### A target volume per atom among crystals of space group P-6m2

Which of 16 crystals of space group P-6m2 has a volume per atom of 10.89 Å³, within 0.60 Å³? The volume per atom is calculated with MACE-MPA-0 in MACE, one candidate at a time. The table below gives the mean atomic mass of each candidate, known in advance.

| candidate | mean atomic mass (u) |
|---|---|
| MgCo6P4 | 46 |
| NiAuSn2 | 123 |
| InCu4Ag | 79 |
| Ti12In2SiSn | 59 |
| Sc2GaInSe6 | 75 |
| Ni8SiGe3 | 60 |
| YFeNi3Cu | 64 |
| ZnHgS2 | 83 |
| In3Au8Bi | 177 |
| K3BrCl2 | 45 |
| CoCu6Pt | 79 |
| Al5Ni4Cu | 43 |
| LiLa2ZnTl2 | 126 |
| TiAu | 122 |
| MgRh6P4 | 70 |
| ScAlFe4N2 | 40 |

Among crystals of space group P-6m2, a higher mean atomic mass mostly goes with a larger volume per atom, according to earlier results. The search uses this as a guide.

The search starts with TiAu, which gives 17.64 Å³. Too high. The search moves to a lower mean atomic mass and takes ZnHgS2 (83 u). Its result is 23.47 Å³. The rule of thumb fails for ZnHgS2, whose result moved away from the target. The mean atomic mass is only part of the picture. The search goes on. Since the value is too high, ScAlFe4N2 is chosen next for its lower mean atomic mass, 40 u. It gives 10.94 Å³. This crystal meets the target, which ends the search after three runs.